For Li2AgSn2 (I4_1/amd), I determine with PBE calculations in GPAW 26.7.0 the thickness of a film with (001) faces at which the density of states near the Fermi level comes to 0.65 states/eV per atom within 0.01 states/eV per atom. The geometries come from an earlier relaxation with PBEsol, not from the method used for the properties. Only the settings 5, 9.9, 14.9 and 19.8 Å could be computed, so the answer has to be chosen from among them.

At 19.8 Å, the first calculation yields 0.38 states/eV per atom. My first result, obtained at one limit of the settings, was below the target. With only one direction left to explore, I ran 14.9 Å next and obtained 0.42 states/eV per atom. Since the previous step went the right way but not far enough, the next run is at 5 Å. The result is 0.65 states/eV per atom. The result agrees with 0.65 states/eV per atom within the tolerance, which concluded the search. In total I made three runs.